# The Fermi velocity of Ta (bcc) as a function of the shear strain between [001] and [110]

Using GPAW with LDA, runs at several settings were made to find the shear strain between [001] and [110] at which the Fermi velocity of Ta (bcc) is 6.193 ×10⁵ m/s, within 0.005 ×10⁵ m/s. Only the settings 0, +1.12, +2.25 and +3.38 % were available for the runs.

The first run, at 0 %, gives 6.244 ×10⁵ m/s. Run one used an end setting and came out too high. That leaves settings on one side only. Next is +2.25 %, which gives 6.191 ×10⁵ m/s. This meets the target of 6.193 ×10⁵ m/s within the tolerance, which brought the search to an end.